**Finding a target longitudinal speed of sound among crystals of three elements**

We search 10 crystals of three elements for a longitudinal speed of sound of 6.73 km/s, within 0.10 km/s, calculating one candidate at a time with PET-OMat-S in UPET.

Below we list the mean atomic mass of the candidates, known beforehand.

\begin{tabular}{lrr}
\hline
candidate & structure & mean atomic mass (u) \\
\hline
Li4GaH4 & I4/m & 11 \\
Mg2SnO4 & Pbam & 33 \\
YAlN2 & P3m1 & 36 \\
SnPb2S3 & P-3m1 & 105 \\
GaAlN2 & R-3m & 31 \\
Mn2Co5Pt & P4/mmm & 75 \\
Hf7CN6 & R-3m & 96 \\
ZnBeS2 & P-4m2 & 35 \\
MgAgSn & half-Heusler & 84 \\
Mn2TeS & Cm & 67 \\
\hline
\end{tabular}

Earlier results on crystals of three elements point to a trend: where the mean atomic mass is higher, the longitudinal speed of sound is mostly lower. This trend guides the choice.

We start with ZnBeS2, whose longitudinal speed of sound comes out at 6.48 km/s. Since the value lies below the target, we move to a lower mean atomic mass and take GaAlN2, at 31 u. It yields 8.59 km/s. The value is too high. Next comes Mg2SnO4, whose mean atomic mass of 33 u is higher, and it gives 6.73 km/s. That value matches the target, 6.73 km/s, and the search ends after three runs.